For Cu (hcp), the lattice parameter c depends on the pressure. Using PET-OMAD-S in UPET 0.3.1, we search for the pressure that gives 4.0938 Å, within 0.0050 Å. Consider only 0, 3, 6 and 9 GPa, since runs at any other setting are not possible here.

At 3 GPa, the calculation yields 4.1035 Å.

The current result is too high. It is known that pressure usually shortens the lattice parameters. The search therefore moves to 6 GPa, which gives 4.0809 Å.

No available setting meets the tolerance. The target 4.0938 Å falls between the results for 3 GPa and 6 GPa, which are adjacent settings. The closest result is 4.1035 Å, at 3 GPa. A straight line between the two results gives about 4.3 GPa for the target.